Biaxial strain in the (110) plane and the mean nearest-neighbour distance of ZnSe (zinc blende)

The aim was to find the biaxial strain in the (110) plane at which the mean nearest-neighbour distance of ZnSe (zinc blende) reached 2.462 Å, within 0.001 Å. Each run was a Stillinger-Weber calculation in LAMMPS. The settings open to the runs were limited to 0, +1, +2 and +3 %.

At 0 %, the first result was 2.455 Å. At this point the result was too low. It is known that stretching a crystal usually moves its atoms apart, so the search moved to +2 %. This gave 2.462 Å. This met the target within the tolerance. In all, two runs were made.